### The density of states near the Fermi level of CoNiW2 (Pmmm) as a function of share of W replaced by Fe

The aim here is to find the share of W replaced by Fe at which the density of states near the Fermi level of CoNiW2 (Pmmm) reaches 0.96 states/eV per atom, within 0.02 states/eV per atom. The calculations use LDA in FLEUR MaX-R8.1. The geometries were not relaxed in this step, but earlier with PBEsol. Only the settings 0, 25, 50, 75 and 100 % were available for the calculations.

The first run, at 50 %, gives 1.00 states/eV per atom. Since the value is too high and one run leaves the direction open, we add a run at 0 %, giving 0.78 states/eV per atom. The runs at 0 % and 50 % lie on either side of the target, so we go to 25 % between them, which gives 0.96 states/eV per atom. With this result inside the tolerance, we can stop the search.